At which biaxial strain in the (11-20) plane does the density of TiVC2 (R-3m) reach 5.82 g/cm³, within 0.01 g/cm³? Calculations with GFN1-xTB in tblite answer this. The available settings are limited to -3, -2, -1 and 0 %.

The first run, at 0 %, gives 5.61 g/cm³. So far the value was too low. The next setting, -2 %, lies on the side indicated by the fact that stretching a crystal usually lowers its density. Its result was 5.75 g/cm³. By a straight line through the two latest values, the target lies at about -3.0 %. At -3 %, the nearest setting, the result is 5.81 g/cm³. The value is close enough to the target, so no further run is needed. The search took three runs.

Below, each run appears in the order in which it was made.

```
strain (%)  density (g/cm³)
0                      5.61
-2                     5.75
-3                     5.81
```